**Adjusting pressure to obtain a given lattice parameter c for LiAlO2 (R-3m)**

I want to find the pressure at which LiAlO2 (R-3m) has a lattice parameter c of 13.779 Å, within 0.050 Å. For this, I run PBE+D3 calculations in SIESTA. My calculations are restricted to the settings 0, 3, 6 and 12 GPa, so I cannot evaluate any value in between.

My first calculation is at 3 GPa, with a result of 14.069 Å. So far the value is too high. It is known that pressure usually shortens the lattice parameters. I therefore choose 12 GPa as the next setting and obtain 13.687 Å. Between 3 GPa and 12 GPa the target is crossed, so I choose 6 GPa next. The result is 13.921 Å. Between 6 GPa and 12 GPa there is no further setting to try, and the target of 13.779 Å falls between their results. Neither is within the tolerance. Closest: 12 GPa, giving 13.687 Å. Linear estimate for the target: about 9.6 GPa.